We sought the pressure at which the density of Si2Ge3Sn (P3m1) reaches 4.654 g/cm³ within 0.009 g/cm³, using PBEsol calculations in GPAW. Calculations are available only at the following settings: 0, 1, 2 and 3 GPa.

At 0 GPa, the calculation gives 4.595 g/cm³. It is known that pressure raises the density. As the value so far was too low, the search moved to 1 GPa, where the result was 4.660 g/cm³. The tolerance is thus satisfied, and the search terminates after two runs. Interpolated between the runs, exactly 4.654 g/cm³ would be attained at roughly 0.91 GPa.